The question was at which biaxial strain in the (001) plane the in-plane stress of SnPbTeSe (P4/mmm) would reach 1.8 GPa, within 0.2 GPa, and we answered it with MACE-MPA-0 calculations in MACE. Only the settings -3, -1.5, +1.5 and +3 % are admissible for the calculations.

The first run, at −3 %, gave −3.7 GPa. At this point the value was too low. We knew that more stretching needs more tensile stress, so we moved to −1.5 %, which gave −1.7 GPa. A straight line through the last two runs reached the target at about +1.1 %. The nearest setting available was +1.5 %, and it gave 1.4 GPa. Since the last step had not gone far enough, we went on past it to +3 %. That gave 2.5 GPa. So the search ended without a setting that hit 1.8 GPa. The results for +1.5 % and +3 % sat on either side of it, and no setting lay between those two. Neither was within the tolerance. The nearer was +1.5 %, giving 1.4 GPa. By linear interpolation the target would have been reached at about +2.0 %.